Finding the strain along [001] under uniaxial stress that gives Hf4CuAg (C2/m) a target volume per atom

This page tracks a search for the strain along [001] under uniaxial stress that brings the volume per atom of Hf4CuAg (C2/m) to 19.58 Å³ within 0.01 Å³, with each run done in MACE at the MACE-MPA-0 level. The calculations can only be carried out at -3, -2, -1 and 0 %, so the answer has to come from among these settings.

The first run, at 0 %, gives 19.70 Å³.

Our current value is too high. Physics points the way here: stretching a crystal usually gives it more volume. Following that, we moved to -2 % and obtained 19.58 Å³. With that, the result sits within the tolerance of the target, and the search closes after two runs.